We seek the strain along [100] under uniaxial stress at which Fe2Co3Ni3 (Pmmm) has a density of 8.810 g/cm³. A deviation of 0.004 g/cm³ is accepted. The density is calculated with PET-OMat-S, using UPET. Runs are possible at -2.4, -1.2, 0, +1.2 and +2.4 %, and at no other setting.

The first setting is 0 %. It gives 8.773 g/cm³.

The current value is too low. We recall that stretching a crystal usually lowers its density. This points to -1.2 % as the next setting, and the calculation gives 8.792 g/cm³.

The last two runs define a straight line. It meets the target at roughly -2.3 %. The closest setting available is -2.4 %, with a result of 8.808 g/cm³.

This lies within the tolerance of the target, so the search ends.